# A wanted volume per atom within a set of crystals of space group C2/m

We have 13 crystals of space group C2/m and want one with a volume per atom of 11.5 Å³, give or take 0.7 Å³. The volume per atom is calculated with vdW-DF-cx, using SIESTA 5.4.2, for one crystal at a time. For every candidate we already know the mean atomic mass, as the following table shows.

| candidate | mean atomic mass (u) |
|---|---|
| MoP2 | 52.63 |
| HfW3N4 | 98.25 |
| Li5TaO5 | 26.88 |
| Ga2O3 | 37.49 |
| LaAgW2O8 | 61.87 |
| ZrHfN2 | 74.43 |
| HfMoN2 | 75.61 |
| As2Te3 | 106.53 |
| Hg2Pb3Te5 | 166.08 |
| Hg2Pb3Se5 | 141.76 |
| Hg2Pb3S5 | 118.31 |
| Sr2HfSnO6 | 56.84 |
| LiAsBr4 | 66.91 |

For crystals of space group C2/m, earlier results give a useful rule: the mean atomic mass and the volume per atom mostly rise together, so a higher mean atomic mass points to a larger volume per atom. We let this guide the search.

1. For Sr2HfSnO6, our first candidate, the calculation gives 13.6 Å³.
2. Too high. We therefore choose MoP2, with a lower mean atomic mass of 52.63 u, and obtain 14.6 Å³.
3. This is a reminder that mean atomic mass is only a guide. The result for MoP2 went the wrong way, and the search goes on. To bring the result down, we pick a crystal with a lower mean atomic mass, namely Ga2O3 at 37.49 u. The calculation gives 10.8 Å³.

This crystal is the one we were looking for, since its result lies within the tolerance of the target.